The lattice parameter a of TiPt (CsCl type) is to be brought to 3.1166 Å (tolerance 0.0020 Å) by varying the pressure. Each run uses PBEsol in SIESTA. Available settings for the runs: 0, 3, 6 and 9 GPa. No other values can be run.

The first calculation, at 0 GPa, yields 3.1450 Å. Value too high at this point. Because pressure usually shortens the lattice parameters, the correction points toward 3 GPa. Run at 3 GPa: 3.1307 Å. A straight line through the last two runs reaches the target at about 6.0 GPa. Nearest available setting 6 GPa: 3.1156 Å. That meets the target 3.1166 Å within tolerance. Search stopped after three runs.

For reference, the full sequence of runs is tabulated below.

```
pressure (GPa)	a (Å)
0	3.1450
3	3.1307
6	3.1156
```